### Search over pressure for a target volume per atom in Cs4TiSnCl12 (P4/mmm)

The task is to find the pressure at which the volume per atom of Cs4TiSnCl12 (P4/mmm) reaches 28.867 Å³, within 0.200 Å³, using PBEsol calculations in GPAW 26.7.0. The available settings were limited to 0, 0.5, 1 and 2 GPa.

A first run is made at 2 GPa and gives 26.644 Å³.

So far the result is too low, and because pressure lowers the volume per atom, the search moves to 1 GPa. There the calculation gives 27.920 Å³.

Moving in the right direction but falling short, the search continues at 0.5 GPa, which gives 28.762 Å³.

That result lies close enough to 28.867 Å³, so no further run is needed.

The table that follows gives every run in the sequence in which it was carried out.

```json
[
  {"pressure (GPa)": 2, "volume per atom (Å³)": 26.644},
  {"pressure (GPa)": 1, "volume per atom (Å³)": 27.920},
  {"pressure (GPa)": 0.5, "volume per atom (Å³)": 28.762}
]
```